# Finding the share of S replaced by Se at which SnS2 (Fd-3m) reaches a target density

At which share of S replaced by Se does the density of SnS2 (Fd-3m) reach 4.684 g/cm³, within 0.070 g/cm³? Runs with PET-MAD-S 1.6 in UPET answer this. The choice is limited to 0, 25, 50, 87.5 and 100 %, since calculations are possible at these settings and at no others.

First, 100 %: the run gives 5.666 g/cm³.
The first run used the setting at one end of the range, and its result was too high. Only settings on one side remain, so the next run used 50 %, which gave 5.033 g/cm³.
The last two runs, joined by a straight line, point to about 22 %. At 25 %, the nearest available setting, the result is 4.677 g/cm³.
That result is within the tolerance, and the search stops after three runs.